We wish to determine the biaxial strain in the (0001) plane for which LuYO3 (P3m1) has a density of 8.091 g/cm³, allowing a tolerance of 0.010 g/cm³. Each trial is a calculation with r2SCAN, carried out in VASP 6.6.1. The search is restricted to the settings at which runs can be performed, namely -3, -2, -1 and 0 %.

At 0 %, the initial run gives 7.869 g/cm³. As the value found so far is too low and stretching a crystal usually lowers its density, the search continues with -1 %. The result at this setting is 7.941 g/cm³.

A straight line through the last two runs reaches the target at about -3.1 %. The nearest available setting is -3 %, which gives 8.092 g/cm³. This agrees with the target within the tolerance, and the search concludes.